Which pressure gives HfN (rock salt) the wanted mean nearest-neighbour distance

Question: at which pressure does the mean nearest-neighbour distance of HfN (rock salt) reach 2.2331 Å, within 0.0020 Å? Answered by calculations with r2SCAN in VASP 6.6.1. Runs can be set up at 0, 5, 10 and 20 GPa. Intermediate settings are not possible.

The first calculation, at 0 GPa, yields 2.2558 Å. The value is too high. Pressure usually brings the atoms closer together, so the search moves to 10 GPa, which gives 2.2317 Å. That meets the target 2.2331 Å within tolerance. Search stopped after two runs.